This search looks for the biaxial strain in the (0001) plane that gives MgZnO2 (P3m1) a mean nearest-neighbour distance of 2.010 Å, allowing 0.001 Å. All runs are done in the chgnet package with CHGNet 0.3.0. The settings at which a run can be performed are 0, +1, +2 and +3 %, and no intermediate values are available.

Run 1 is made at 0 %. Result: 1.998 Å.

The current value is too low. Since stretching a crystal usually moves its atoms apart, the next run moves to +2 %, which gives 2.010 Å.

That lies within the tolerance, so no further run is needed. Total: two runs.